A Young's modulus of 46 GPa, within 1 GPa, is the target for a search among 10 crystals that contain caesium. Each candidate is calculated in turn with PBEsol in VASP.

For each candidate, the formation energy has been obtained in earlier calculations. The values are as follows.

```
candidate           formation energy (eV/atom)
Cs2SnBr6 (Fm-3m)                        -1.415
Cs2NaScF6 (Fm-3m)                       -3.341
CsGeI2Br (P4/mmm)                       -1.079
Cs2CuBiF6 (P4/mmm)                      -2.215
Cs2AlCuCl6 (P-3m1)                      -1.584
Cs5Br4Cl (I4/m)                         -1.921
Cs2SiF6 (Fm-3m)                         -3.214
CsRbKCrF6 (F-43m)                       -2.832
Cs2TeBr3Cl3 (Fmm2)                      -1.319
CsRbPdCl6 (F-43m)                       -1.267
```

Among crystals that contain caesium, a higher formation energy has mostly gone with a lower Young's modulus in earlier results. The choice of candidate is guided by this.

The first candidate is Cs2CuBiF6, with a calculated Young's modulus of 38 GPa. With the result too low, CsRbKCrF6 is calculated next, as its formation energy of -2.832 eV/atom is lower. The value obtained is 46 GPa. This crystal is therefore the one sought, and the search ends after two runs.